Finding the biaxial strain in the (10-10) plane that gives SiC (wurtzite) a target band gap

Which biaxial strain in the (10-10) plane brings the band gap of SiC (wurtzite) to 2.02 eV, within 0.01 eV? The answer is sought with PBEsol in VASP 6.6.1. Calculations are available only at the following settings: -2.25, -1.5, -0.75 and 0 %.

The search begins at 0 %, with a result of 2.12 eV. Starting at an extreme setting gave a value above the target. The remaining candidates therefore all lie on one side, and -1.5 % is tried next. The result is 2.06 eV. Drawing a straight line through the last two results puts the target near -2.50 %. At the nearest setting, -2.25 %, the result is 2.03 eV. With this value inside the tolerance, no further runs are needed.